**Selecting a crystal from the crystals that contain zinc by its effective hole mass**

Among 9 crystals that contain zinc, we searched for one with an effective hole mass of 0.29 mₑ, within 0.01 mₑ, calculating one candidate at a time with VASP at the PBEsol level.

For each candidate, the table below gives the band gap obtained in earlier calculations.

```
candidate     structure  band gap (eV)
ZnCu2SiSeS3          Cm           1.03
Zn5SeS4           I-4m2           1.81
Zn2Cd5Se6S          R3m           0.56
Zn6Se5S            P3m1           1.30
Zn3SeS2            P31m           1.73
ZnAlInSe4           I-4           1.45
Zn2Cd2Te2SeS       P3m1           0.60
ZnTe             P6_222           0.45
ThZnSe3            Cmcm           0.66
```

Since earlier results for crystals that contain zinc show that a larger band gap mostly goes with a larger effective hole mass, the candidates are chosen with this in mind. We began with ThZnSe3, whose effective hole mass comes out as 0.26 mₑ. The value lies below the target, and the next candidate, Zn6Se5S, has a larger band gap of 1.30 eV. It yields 0.29 mₑ. The search therefore ends with this crystal, which is the one that was sought.